Screening crystals of space group R-3 that contain oxygen for a target density

9 crystals of space group R-3 that contain oxygen are candidates. Goal: density 7.627 g/cm³ within 0.100 g/cm³. The density of each is computed in turn with PBEsol in VASP 6.6.1. The mean atomic mass of each candidate is already known:

```
candidate   mean atomic mass (u)
Na2NbOsO6                     43
Ti3SnO8                       33
Na2VOsO6                      38
Na2TaOsO6                     51
La2CrFeO6                     48
MgSnB2O6                      26
Li2MgC2O6                     14
Li16Ta2N8O                    22
Lu2YAlO6                      56
```

Guide for the choice: in earlier results on crystals of space group R-3 that contain oxygen, those with a higher mean atomic mass mostly had a higher density.

1. Ti3SnO8 is calculated first: 5.457 g/cm³.
2. The value is too low. Na2TaOsO6, with a higher mean atomic mass of 51 u, comes next and gives 7.338 g/cm³.
3. A straight line through the last two results puts the target at a mean atomic mass of about 54 u. Nearest among those left: Lu2YAlO6 (56 u), giving 7.640 g/cm³.

This crystal is the one sought. Search complete.